The aim was to find the biaxial strain in the (001) plane that brings the density of Si3GeSn2N8 (C2) to 5.05 g/cm³, within 0.01 g/cm³. The calculations used PBE in VASP 6.6.1. Calculations are available only at -1.6, -0.8, 0, +0.8 and +1.6 %.

The first run, at 0 %, gave 5.10 g/cm³.

So far the result is too high. It is known that stretching a crystal usually lowers its density. The search therefore moves to +0.8 %. There the value is 5.05 g/cm³.

This lies within the tolerance of the target value. No further runs are needed.